Runs with PBEsol in GPAW were used to locate the biaxial strain in the (111) plane at which the strain normal to the plane of RbAlO2 (Fd-3m) equals −0.424 % to within 0.080 %. Runs are restricted to the following settings: -1.6, -0.8, +0.8 and +1.6 %.

The first run, at −0.8 %, gives 0.408 %. So far the value is too high. The next setting follows from the fact that a crystal that is stretched in a plane usually gets thinner across it, which points to +1.6 %. Its result is −0.733 %.

A linear estimate from the last two points puts the target near +0.95 %. The closest setting that can be run is +0.8 %, and it gives −0.380 %. That meets the target within the tolerance, and the search ends there.